# Zn2SeS (Pmn2_1): finding the share of Zn replaced by Cd that gives the wanted mean nearest-neighbour distance

Target: a mean nearest-neighbour distance of 2.439 Å for Zn2SeS (Pmn2_1), within 0.008 Å. To get there, the share of Zn replaced by Cd is changed and each run is calculated in LAMMPS with Stillinger-Weber. Runs can be done only at 0, 25, 50, 75 and 100 %.

First run at 25 %: 2.401 Å. Too low so far, and one run does not show which way to go. A second run at 0 % gives 2.382 Å.

On a linear estimate the target lies at about 75 %. The closest setting that can be run is 75 %: 2.486 Å. The last two runs, joined by a straight line, put the target near 41 %. Next is 50 %, the nearest available, with 2.435 Å. With 2.435 Å at 50 %, the search ends.